The question is at which strain along [001] under uniaxial stress the band gap of HfSiO4 (Cmmm) reaches 3.757 eV, within 0.005 eV. Calculations with HSE06@PBE in GPAW answer it. The calculations used structures relaxed earlier with PBE. No runs can be made at settings other than -1.5, -0.75, 0, +0.75 and +1.5 %.

A first run at 0 % gives 3.707 eV. This value is too low. One run does not show which way to go. A second run is therefore made at -1.5 %. It gives 3.649 eV. A linear estimate from the last two runs gives about +1.29 %. The closest setting available is +1.5 %. The run there gives 3.759 eV. The target of 3.757 eV is met within the tolerance. The search stops here.